This search aimed to find the pressure that brings the volume per atom of MgO (rock salt) to 9.036 Å³, within 0.010 Å³. All runs used PBE+D2 in ABINIT. Runs were only possible at 0, 1.5, 3 and 4.5 GPa.

Starting at 1.5 GPa, we obtained 9.175 Å³. Because pressure lowers the volume per atom and the last result was too high, the next setting followed directly: 3 GPa. Its run gave 9.103 Å³. The last two runs, joined by a straight line, pointed to about 4.4 GPa. The next run was at 4.5 GPa, the nearest available setting, and gave 9.034 Å³. That result met the target of 9.036 Å³, and no further runs were made.